This section records a search among 12 crystals that contain scandium for one with an effective electron mass of 0.29 mₑ, with a tolerance of 0.07 mₑ. Candidates are calculated one after another with PW91 using SIESTA. All crystal structures were relaxed beforehand with PBEsol.

Values of the band gap for all candidates, obtained in earlier calculations, are collected in the table below.

| candidate | band gap (eV) |
|---|---|
| YScAlN3 (I4mm) | 0.3 |
| YSc2InN4 (Cmme) | 0.7 |
| Sc2AlGaO6 (R3) | 4.4 |
| Sc2GaInO6 (P-3m1) | 2.2 |
| Y2Sc2Al3N7 (Cm) | 0.9 |
| ScTaO4 (Cmc2_1) | 3.4 |
| Sc4AlInN6 (C2/m) | 0.9 |
| ScGaN2 (R-3m) | 1.4 |
| Sc2AlGaN4 (R3m) | 0.7 |
| BaSrScTaO6 (P4_2/mmc) | 3.1 |
| LaScO3 (P2_1/m) | 4.0 |
| BaSrScTaO6 (P4/nmm) | 3.1 |

In earlier results for crystals that contain scandium, a larger effective electron mass was mostly found where the band gap was larger. This relation, limited to crystals that contain scandium, is used to select candidates. The search starts with ScTaO4, which gives 2.10 mₑ. The result is above the target, which points to a crystal with a smaller band gap. YScAlN3, whose band gap is 0.3 eV, gives 0.20 mₑ. Since the result falls short of the target, YSc2InN4 is chosen next for its larger band gap of 0.7 eV. Its value is 0.26 mₑ. This crystal matches the target within the tolerance and is the one sought.